My aim was a crystal with a density of 8.58 g/cm³, within 0.30 g/cm³, chosen from 9 crystals of three elements. I calculated each candidate's density in turn with PET-OMat-S in UPET 0.3.1. The mean atomic mass is already known for all candidates, as listed here:

| candidate | mean atomic mass (u) |
|---|---|
| AlRuW (P3m1) | 104.0 |
| Ti2NiRu (P4/mmm) | 63.9 |
| GaAlP2 (Pmn2_1) | 39.7 |
| MgRuP2 (R3m) | 46.8 |
| Ti2AlCu (P2_1/m) | 46.6 |
| Si3GePb2 (P-6m2) | 95.2 |
| HfCo4Ge6 (I-42m) | 77.3 |
| GaNi6Bi (Pmm2) | 78.9 |
| Nb2CN (P-3m1) | 53.0 |

Among crystals of three elements, earlier results suggest that a higher mean atomic mass mostly goes with a higher density. That gave me a way to choose.

First up is Ti2AlCu, with a density of 5.02 g/cm³. That is too low, so next comes a crystal with a higher mean atomic mass: HfCo4Ge6, with 77.3 u. It gives 8.54 g/cm³. With this, the search is over: this crystal is the one I was after.